To find, among 11 films that contain boron, the one with a net spin moment per atom of 0.147 μB, within 0.020 μB, I calculated the candidates one by one using PBE in Quantum ESPRESSO 7.5. The table below lists the density of states near the Fermi level of each candidate, taken from earlier calculations.

```
candidate,crystal structure,film,DOS within 0.2 eV of the Fermi level (states/eV per atom)
FeCoB(010),Ima2,10.1 Å,0.83
YFe2B2(100),I4/mmm,3.6 Å,0.74
Mn3BP2(001),–,"9 Å, B at the surface",0.77
FeCoB2(010),P2_1/m,4.5 Å,0.75
Mg2MnB6(001),C2/m,18.6 Å,0.28
MnBe3B2(111),–,"11 Å, Mn at the surface",0.53
Fe2MoB4(001),Immm,12.6 Å,0.52
MgFeB4(11-20),P6/mmm,7.5 Å,0.42
Mn3CoB4(001),–,"8 Å, Co at the surface",0.64
Fe5B3P2(001),–,"7 Å, P at the surface",0.72
FeBC(10-10),P6_3mc,4.7 Å,0.51
```

Earlier results for films that contain boron show that those with a higher density of states near the Fermi level mostly have a larger net spin moment per atom, and I used this to guide the choice. The first candidate was Fe2MoB4(001), with a net spin moment per atom of 0.346 μB. Since the result was above the target, I moved to MgFeB4(11-20), with a lower density of states near the Fermi level of 0.42 states/eV per atom, and got 0.150 μB. That matches 0.147 μB, so this crystal is the one the search was after.